We want the biaxial strain in its plane at which WS2 (single layer) has a minimum direct gap of 2.23 eV, give or take 0.03 eV. The runs below use LDA in VASP. You can't pick an arbitrary value here. Runs are possible only at -1.5, 0, +1.5 and +3 %.

The run at 0 % is the starting point, and it yields 1.99 eV. This falls short of the target. To find out which way to move, the next run is at +3 %, and it comes out at 1.59 eV.

The linear estimate through the last two runs is about −1.8 %. Running the nearest setting, −1.5 %, gives 2.23 eV. That meets the target within the tolerance, and the search ends here.